The question for WSe2 (single layer) is this: at which biaxial strain in its plane does its electron affinity come to 3.854 eV, within 0.010 eV? Calculations with r2SCAN in VASP 6.6.1 will tell us. Here the choice is limited: a run can be performed at -0.5, 0, +0.5 and +1 %, and at no other setting.

At 0 %, the first calculation gives a value of 3.686 eV. We are below the target and need a second point to see which way to go. At +0.5 % the calculation gives 3.772 eV. Fitting a straight line to the last two points, we expect the target at about +0.98 %, so the next run is at +1 %, the nearest available setting. It yields 3.856 eV. The result therefore lies close enough to the target of 3.854 eV, and we stop after three runs.